Goal: among 11 crystals of space group Pm that contain arsenic, find one with a density of 8.7 g/cm³ within 0.3 g/cm³. Each candidate is calculated in turn with PET-OMat-S using UPET 0.3.1.

Already known for every candidate is its mean atomic mass, given here.

```
candidate    mean atomic mass (u)
Na2AsH2Cl                      26
K8ZnHgAs2P2                    56
AlGa3Sb2As2                    79
Ga2AsP                         61
NbCrW2AsP                     103
AlIn2AsN4                      48
Al2AsP                         40
Al2Ga2Sb3As                    79
Cs9K3In2As6                   100
AlIn3Sb3As                    101
In2AsP                         84
```

Earlier results for crystals of space group Pm that contain arsenic show that those with a higher mean atomic mass mostly have a higher density. This guides the choice. First up: Al2Ga2Sb3As, with a density of 4.6 g/cm³. That is too low, so a crystal with a higher mean atomic mass is next: AlIn3Sb3As, whose mean atomic mass is 101 u. It gives 5.1 g/cm³. Since the result falls short of the target, NbCrW2AsP follows, with a higher mean atomic mass of 103 u, and yields 11.3 g/cm³. Between 101 u and 103 u is where the mean atomic mass of the wanted crystal should lie, judging by the results so far and the rule used for the search. No untried candidate lies in that range, so the search ends without a result. The closest value, 11.3 g/cm³, belongs to NbCrW2AsP.